Take Zn2TeS (P3m1). Which shear strain between [1-100] and [11-20] gives it a minimum direct gap of 0.331 eV, to within 0.006 eV? We'll find out by running PBE in VASP. The choices are 0, +1.12, +2.25 and +3.38 %. Those are the only settings we can run.

Start with 0 %. It comes out at 0.369 eV. The first run used the extreme setting. Its value came out too high. That leaves one direction. We try +2.25 % and get 0.295 eV. The straight line through the last two results reaches the target near +1.2 %. So next is +1.12 %, the closest we have. That gives 0.333 eV. That is within the tolerance. We stop here.

Here is the full list of runs, in the order they were done.

\begin{tabular}{lr}
\hline
strain (\%) & minimum direct gap (eV) \\
\hline
0 & 0.369 \\
2.25 & 0.295 \\
1.12 & 0.333 \\
\hline
\end{tabular}